The question is at which biaxial strain in the (001) plane the density of YAs (rock salt) reaches 5.7 g/cm³, within 0.1 g/cm³. Calculations with PBEsol in the unnamed plane-wave code answer it. No runs can be made at settings other than -4.5, -3, -1.5 and 0 %.

The first run is made at -3 %. It gives 6.0 g/cm³.

The last result was too high. It follows from physics that stretching a crystal usually lowers its density. The search accordingly proceeds to 0 %. The run gives 5.7 g/cm³. The tolerance is met. The search concludes with two runs in total.